**Finding the biaxial strain in the (0001) plane that gives SnGeSiC (P3m1) a set density**

The task was to find the biaxial strain in the (0001) plane that brought the density of SnGeSiC (P3m1) to 5.047 g/cm³, within 0.010 g/cm³. Calculations were done with r2SCAN in the unnamed code. The available runs covered 0, +0.8, +1.6 and +2.4 % and no other settings.

Starting at 0 %, we obtained 5.182 g/cm³. So far the value had been too high. As stretching a crystal usually lowers its density, the search continued at +0.8 %, where the result was 5.112 g/cm³.

From a straight line through the last two points, the target lay at about +1.54 %. The run at +1.6 %, the nearest setting, gave 5.044 g/cm³. That result lay close enough to the target of 5.047 g/cm³, so no further runs were made.

The runs described above are summarised below in chronological order.

| strain (%) | density (g/cm³) |
|---|---|
| 0 | 5.182 |
| 0.8 | 5.112 |
| 1.6 | 5.044 |